**Required biaxial strain in the (0001) plane for a given volume per atom of Si5GeSnC5 (R3)**

For Si5GeSnC5 (R3) I looked for the biaxial strain in the (0001) plane that gives a volume per atom of 13.05 Å³, accepting a deviation of up to 0.04 Å³. The calculations were done with MS2 in VASP. My runs are limited to -2, -1, 0, +1 and +2 %.

Starting point: 0 %, with a result of 12.57 Å³.

It is known that stretching a crystal usually gives it more volume. The value I have is too low, so I stepped to +2 % on the appropriate side and obtained 13.03 Å³.

The result is within tolerance of the target, so no further runs are needed. Total: two runs.